This search covered 13 crystals that contain gallium and sought a band gap of 2.13 eV, within 0.10 eV. Each candidate was calculated individually with PBE using FLEUR MaX-R8.1. The geometries were taken from an earlier relaxation with LDA.

The previously known mean atomic mass of the candidates is tabulated below.

\begin{tabular}{lrr}
\hline
candidate & structure & mean atomic mass (u) \\
\hline
ScAlGaN3 & P3m1 & 30.61 \\
GaN & wurtzite & 41.87 \\
GaTlF4 & I-4m2 & 58.35 \\
GaAlN2 & P-6m2 & 31.18 \\
RbGaCuAs2 & P-4m2 & 73.72 \\
Al2GaInO6 & R3 & 33.45 \\
Ga5InBi3As3 & P3m1 & 109.60 \\
Ga4AsP3 & Amm2 & 55.84 \\
LaGaO3 & R-3c & 51.33 \\
GaNiAs & half-Heusler & 67.78 \\
Ga2CS & R3m & 45.88 \\
GaInAsN & P3m1 & 68.37 \\
Ga5InSbN5 & P3m1 & 54.60 \\
\hline
\end{tabular}

Earlier results for crystals that contain gallium showed that those with a higher mean atomic mass mostly had a smaller band gap. This trend guided the choice of candidates.

The search started with RbGaCuAs2 and obtained 0.00 eV. As the result was too low, GaN followed, with a lower mean atomic mass of 41.87 u. It gave 2.11 eV. This value fell within the tolerance, so the crystal was accepted and the search was concluded.